Using r2SCAN+D4 in the unnamed plane-wave code, we will search for the shear strain between [001] and [110] at which the maximum zone-centre phonon frequency without LO shift of Mg2SiO4 (spinel) comes to 838.1 cm⁻¹, allowing a deviation of 0.6 cm⁻¹. Keep in mind that runs can only be done at the following settings: 0, +1.8, +3.6 and +5.4 %.

At +1.8 %, the first run comes out at 840.0 cm⁻¹.

Too high so far. One run is not enough to tell the direction, so the next calculation is at 0 %, giving 838.2 cm⁻¹. Since this lies within the tolerance, no further runs are needed.